## Search among crystals of space group Fm-3m for a specified mean nearest-neighbour distance

A crystal with a mean nearest-neighbour distance of 2.3676 Å, within a tolerance of 0.0400 Å, is sought among 11 crystals of space group Fm-3m. Calculations are performed one crystal at a time, with PET-OMAD-S in UPET. The table below lists the candidates together with their mean atomic mass, which is available beforehand.

| candidate | mean atomic mass (u) |
|---|---|
| Rb2NbCl6 | 52.9 |
| Ba2RuH6 | 42.4 |
| Sr6SnPbO2 | 88.4 |
| Sr2RuH6 | 31.4 |
| Cs2NaYF6 | 49.2 |
| Sc6In2CN | 52.5 |
| Cs2TeBr6 | 97.0 |
| Rb2TeBr6 | 86.4 |
| K2TeBr6 | 76.1 |
| KTlF3 | 60.1 |
| Cs2PbCl6 | 76.2 |

Among crystals of space group Fm-3m, a higher mean atomic mass has mostly been found together with a larger mean nearest-neighbour distance in earlier results, and the search is guided accordingly.

Starting with Sr2RuH6, a value of 1.9248 Å was obtained. To bring the value up, the next pick had a higher mean atomic mass. It was KTlF3, whose mean atomic mass was 60.1 u, and the result was 2.4407 Å. A linear estimate from the last two points places the target near a mean atomic mass of 56.0 u. The closest remaining candidate is Rb2NbCl6, at 52.9 u, which yielded 2.6505 Å. The result for Rb2NbCl6 moved away from the target, contrary to the rule of thumb, so the mean atomic mass is evidently not the only factor. The search continues. To bring the value down, the search moved to a lower mean atomic mass: Ba2RuH6, with 42.4 u, gave 1.9668 Å. Joining the last two results by a straight line, the target corresponds to a mean atomic mass of approximately 48.6 u. The calculation for Cs2NaYF6, the nearest remaining candidate at 49.2 u, gave 2.3864 Å. The target of 2.3676 Å is thereby met within the tolerance, and this crystal is identified as the one sought.